Tuning the lattice parameter a of In2TeSe (R3m) by pressure

Target: a lattice parameter a of 4.060 Å for In2TeSe (R3m), within 0.010 Å. Setting varied: pressure. Method: r2SCAN+D3(BJ) in VASP. Values are available at 0, 2, 4 and 8 GPa. Other settings have no entries.

The search begins at 0 GPa, with a result of 4.174 Å. The value so far is too high. Since pressure usually shortens the lattice parameters, the next run uses 4 GPa. It gives 4.054 Å. This is within the tolerance. The search ends here.